# Crystals of space group C2/c: identification of a crystal with a specified maximum zone-centre phonon frequency without LO shift

Which of 13 crystals of space group C2/c has a maximum zone-centre phonon frequency without LO shift of 600 cm⁻¹ within 30 cm⁻¹? To answer this, the maximum zone-centre phonon frequency without LO shift was calculated candidate by candidate using SevenNet-l3i5 in SevenNet. Earlier calculations give the following values of the mean nearest-neighbour distance for the candidates.

<table>
<tr><th>candidate</th><th>mean nearest-neighbour distance (Å)</th></tr>
<tr><td>Co5B2</td><td>2.02</td></tr>
<tr><td>In2CuSn2</td><td>2.79</td></tr>
<tr><td>Fe5B2</td><td>2.06</td></tr>
<tr><td>Sr3Si2Sb4</td><td>2.80</td></tr>
<tr><td>Sr3Si2As4</td><td>2.63</td></tr>
<tr><td>Na2PbO2</td><td>2.21</td></tr>
<tr><td>CaPb2O5</td><td>2.13</td></tr>
<tr><td>Sr3Si2P4</td><td>2.52</td></tr>
<tr><td>AlAuO3</td><td>1.96</td></tr>
<tr><td>CdCoO3</td><td>1.91</td></tr>
<tr><td>MgZnGe2O6</td><td>1.82</td></tr>
<tr><td>LuTiSi2O7</td><td>1.73</td></tr>
<tr><td>LuAlSi2O7</td><td>1.71</td></tr>
</table>

For crystals of space group C2/c, earlier results indicate that the maximum zone-centre phonon frequency without LO shift tends to be lower when the mean nearest-neighbour distance is larger. This was used to select the next candidate. The first candidate is Sr3Si2As4, with a maximum zone-centre phonon frequency without LO shift of 394 cm⁻¹. Since the value falls short of the target, Sr3Si2P4 was taken next because of its smaller mean nearest-neighbour distance of 2.52 Å. The result is 432 cm⁻¹. Linear estimate: a mean nearest-neighbour distance of about 2.03 Å. Nearest remaining candidate: Co5B2, with 2.02 Å. Result: 616 cm⁻¹. This crystal meets the criterion, and the search stops here.